This section searches 9 crystals that contain hafnium for one with a formation energy of -1.5554 eV/atom within 0.0700 eV/atom. Each candidate's formation energy is calculated in turn with LDA, using VASP.

The mean nearest-neighbour distance of each candidate is known from earlier calculations and is listed below.

```
candidate         mean nearest-neighbour distance (Å)
HfN (NiAs type)                                  2.27
HfWO5 (I4mm)                                     1.86
ZrHf2SiO8 (Pmm2)                                 1.97
HfGeO4 (Pc)                                      1.86
HfTiW2Si4 (Pmm2)                                 2.57
Hf2GeSnO8 (Immm)                                 1.96
HfV2WO8 (Cmmm)                                   1.95
Hf2TiWO8 (Cmmm)                                  1.98
HfTiN2 (R-3m)                                    2.15
```

Previous results show a tendency, within crystals that contain hafnium, for a larger mean nearest-neighbour distance to go with a higher formation energy. This informs the order in which candidates are examined.

1. The search starts with ZrHf2SiO8, which gives -3.4536 eV/atom.
2. With the value below the target, a candidate with a larger mean nearest-neighbour distance is needed, and HfN (2.27 Å) gives -2.1815 eV/atom.
3. This is too low, so a crystal with a larger mean nearest-neighbour distance comes next: HfTiW2Si4, whose mean nearest-neighbour distance is 2.57 Å. It gives -0.3164 eV/atom.

On the basis of the search rule and the values obtained, the required mean nearest-neighbour distance lies between 2.27 Å and 2.57 Å. None of the candidates not yet calculated has a mean nearest-neighbour distance in this interval, and the search therefore stops here. The nearest value obtained was -2.1815 eV/atom, for HfN.